Finding the isotropic strain at which MgSe (rock salt) reaches a given minimum direct gap

The task is to find the isotropic strain at which MgSe (rock salt) has a minimum direct gap of 3.15 eV, within 0.03 eV. For this, calculations are made with r2SCAN in the unnamed plane-wave code. Calculations can be run only at the following settings: -5.01, -1.91, -1.46, -1.32, 0, +1.44, +1.8, +1.87, +2.47, +5.07 and +5.85 %.

A value of 3.44 eV is found in the first run, which is made at 0 %. This value is too high. From a single run it cannot be told in which direction to go, so a second run is made at −1.32 %. It gives 3.73 eV. By a linear estimate through the last two points, about +1.320 % would be needed. The run is therefore made at +1.44 %, the nearest available setting, and gives 3.14 eV. The result is close enough to the target, 3.15 eV, and no further runs are needed. In total, three runs were made.